Which of 14 crystals that contain silicon has a density of 13.64 g/cm³, within 0.50 g/cm³? Candidates are calculated one at a time with PBE in VASP 6.6.1. Below, each candidate with its mean atomic mass, which is known beforehand.

| candidate | structure | mean atomic mass (u) |
|---|---|---|
| TaNi2Si | P4mm | 82 |
| ZnSiSbAs | R3m | 73 |
| ZrHfSi2O8 | P1 | 38 |
| AlW6Si | Pm-3 | 145 |
| SiO2 | Cm | 20 |
| Cu3Si | Cu3Au type | 55 |
| MnSiO4 | Cmmm | 25 |
| Ti2VSi6 | Fmmm | 35 |
| IrSi | P2_13 | 110 |
| TaSiC2 | P3m1 | 58 |
| ZrSiSn2O6 | Amm2 | 45 |
| Si2Sn3C3 | Amm2 | 56 |
| TiSiO4 | P6_3mc | 23 |
| Mn5Si3 | P6_3/mcm | 45 |

Previous data on crystals that contain silicon link a higher mean atomic mass to a higher density in most cases, and that steers which candidate comes next.

A first calculation on TaNi2Si returns 10.51 g/cm³. Since this falls short, a candidate with a higher mean atomic mass is chosen: IrSi (110 u), which returns 13.49 g/cm³. Found it. This crystal meets the tolerance after two runs.